This section describes how I searched 8 crystals of space group P4/mmm that contain oxygen for a lattice parameter a of 3.770 Å (within 0.080 Å), computing the lattice parameter a for each candidate in turn with MS-PBEl in VASP. The mean atomic mass of each candidate is already known and is listed in the following table.

```
candidate  mean atomic mass (u)
BaSc2SnO6                 44.19
Sr2LiAuO4                 55.39
Ba2ZrTiO6                 50.97
BaAl2SnO6                 40.60
BaGa2SnO6                 49.15
CeSnO4                    53.80
BaFe2SnO6                 46.37
NaSr2AuO4                 57.40
```

For crystals of space group P4/mmm that contain oxygen, earlier calculations show that the lattice parameter a mostly rises with the mean atomic mass: a higher mean atomic mass usually comes with a larger lattice parameter a. This guided my choice.

1. Starting with BaSc2SnO6, I obtain 4.145 Å.
2. Since the result exceeds the target, the next candidate has a lower mean atomic mass. I took BaAl2SnO6 (40.60 u) and obtained 3.824 Å.

This crystal is therefore the one I was looking for.